This entry documents a search among 9 crystals of space group I4_1md for a band gap of 4.317 eV (tolerance 0.100 eV), evaluating candidates individually with HSE06@PBE in GPAW. The crystal structures were relaxed beforehand with r2SCAN.

The following table gives the known mean atomic mass for all candidates.

```
candidate  mean atomic mass (u)
In2TeS2                    84.3
SnSiO4                     35.1
Ga2TeS2                    66.2
TaN                        97.5
Al2TeS2                    49.1
NaLuSeS                    77.2
MgZnF4                     27.6
HfSiO4                     45.1
TaAlO4                     45.3
```

The search draws on a tendency seen in earlier results for crystals of space group I4_1md, where those with a higher mean atomic mass mostly have a smaller band gap.

The first calculation, for NaLuSeS, yields 2.914 eV.

This result is too low. A crystal with a lower mean atomic mass is therefore next. This is Ga2TeS2, with a mean atomic mass of 66.2 u. It gives 2.962 eV.

Too low, so the search moves to a lower mean atomic mass. Al2TeS2, with 49.1 u, gives 3.533 eV.

Since the result is below target, SnSiO4 is chosen for its lower mean atomic mass of 35.1 u. It gives 4.386 eV.

The result is close enough to 4.317 eV, so this is the crystal that was looked for. The search took four runs.